# Screening of crystals of four elements for a specified minimum direct gap

To find which of 10 crystals of four elements reaches a minimum direct gap of 2.613 eV to within 0.200 eV, candidates were calculated in turn using HSEsol as implemented in the unnamed plane-wave code. All calculations start from geometries that had been relaxed with PBEsol.

For all candidates, the mean atomic mass is known beforehand, as shown below.

```
candidate   structure  mean atomic mass (u)
KLaSn2O6       P4/mmm                  51.1
YScSi2O7           C2                  27.5
BaSrZr2O6        Amm2                  50.3
TiSiSn2O8        P3m1                  36.8
LaTa2AgO7       I-4m2                  65.5
GaCu2BiSe4        I-4                  90.2
Ba2AlSbO6      P4/mmm                  51.9
LaYSi2O7           C2                  36.0
BaTi2PbO6      P4/mmm                  53.6
RbScSeO          Pmm2                  56.3
```

The choice was guided by earlier results for crystals of four elements, in which a higher mean atomic mass usually accompanied a smaller minimum direct gap. The first candidate is KLaSn2O6, whose minimum direct gap comes out as 3.596 eV. The result lies above the target, and the search moves to a higher mean atomic mass. For LaTa2AgO7 (65.5 u) the calculation yields 2.652 eV. This crystal is therefore the one that was sought, and the search ended there.